For SiGe2Sn (Pm), I look for the biaxial strain in the (100) plane that brings the strain normal to the plane to -0.40 %, with a tolerance of 0.08 %. Each run is an r2SCAN calculation in VASP. I can only run the calculation at the following settings: -1.5, -0.75, +0.75 and +1.5 %.

At +1.5 % the calculation gives -0.77 %.

My result is too low at this point. Since a crystal that is stretched in a plane usually gets thinner across it, the next setting should be +0.75 %. It gives -0.40 %.

The result is close enough to the target, so I end the search after two runs.